Using GPAW with PBEsol, we search for the pressure at which the density of ScInSeO2 (P2/m) equals 5.4 g/cm³ within 0.1 g/cm³. The runs are restricted to 0, 5, 10, 15 and 20 GPa, and no other settings can be used.

The first calculation is made at 20 GPa and gives 6.4 g/cm³. Our value is too high. It is known that pressure raises the density, so the search continues with 10 GPa. This gives 6.0 g/cm³.

A linear estimate from the last two runs puts the target at about −5.0 GPa. The nearest setting we can use is 0 GPa, giving 5.4 g/cm³. As this falls within the tolerance, we stop the search, having made three runs in total.